**Ca6SbAsN2 (Fm-3m): control of the density by variation of the biaxial strain in the (110) plane**

The biaxial strain in the (110) plane at which the density of Ca6SbAsN2 (Fm-3m) reaches 3.57 g/cm³, within 0.01 g/cm³, is determined from calculations with PBE in VASP. The settings accessible to the calculations are restricted to -2.4, -1.2, 0, +1.2 and +2.4 %.

The search is started at 0 %, which yields 3.44 g/cm³.

The last value was found to be too low. This points to the side of -2.4 %, because stretching a crystal usually lowers its density, and a value of 3.57 g/cm³ was obtained with that setting. Since the deviation from 3.57 g/cm³ is within the tolerance, this setting was accepted and the search was terminated after two runs.